We search 10 films that contain silicon for a surface energy of 0.871 J/m², within 0.090 J/m², calculating one candidate at a time with PBEsol in VASP 6.6.1.

The table lists the mean nearest-neighbour distance of every candidate, taken from earlier calculations.

\begin{tabular}{lrrr}
\hline
candidate & crystal structure & film & mean nearest-neighbour distance (Å) \\
\hline
TaWSi(010) & Ima2 & 9.0 Å & 2.5342 \\
PtSi(010) & Pnma & 9.0 Å & 2.3780 \\
MgSiO3(100) & C2/m & 6.2 Å & 1.7174 \\
NbWSi4(001) & I4\_1/amd & 8.0 Å & 2.5312 \\
TaSi2(0001) & P6\_422 & 13.1 Å & 2.5736 \\
In2Si2O7(110) & C2/m & 10.4 Å & 1.7267 \\
TiCo2MoSi2(010) & Pmc2\_1 & 13.8 Å & 2.3438 \\
NiPdSi2(100) & Pmn2\_1 & 6.8 Å & 2.2840 \\
TiSi2(001) & Fddd & 8.5 Å & 2.5000 \\
Co2SiGe(100) & P2\_1 & 13.5 Å & 2.3151 \\
\hline
\end{tabular}

Earlier results for films that contain silicon show that those with a larger mean nearest-neighbour distance mostly have a higher surface energy. This guides the choice among the candidates.

First comes TaSi2(0001), whose surface energy is 2.610 J/m².

The result is above the target. We turn to In2Si2O7(110), whose mean nearest-neighbour distance is smaller at 1.7267 Å, and obtain 0.911 J/m².

The search stops here, since this crystal meets the requirement. It took two runs.